The search concerned BaSrTi2O6 (Pm): at which biaxial strain in the (100) plane would its volume per atom be 12.66 Å³, within 0.02 Å³? It was carried out with PBEsol in GPAW 26.7.0. Only the settings 0, +0.8, +1.6 and +2.4 % were open to calculation.

At 0 %, the first calculation yielded 12.30 Å³. The value obtained so far was too low. Since stretching a crystal usually gives it more volume, the next run used +0.8 %, which gave 12.39 Å³.

Since the last step had moved toward the target without reaching it, the search went on to +2.4 %. This gave 12.65 Å³. The result was therefore close enough to the target of 12.66 Å³, and no further runs were made.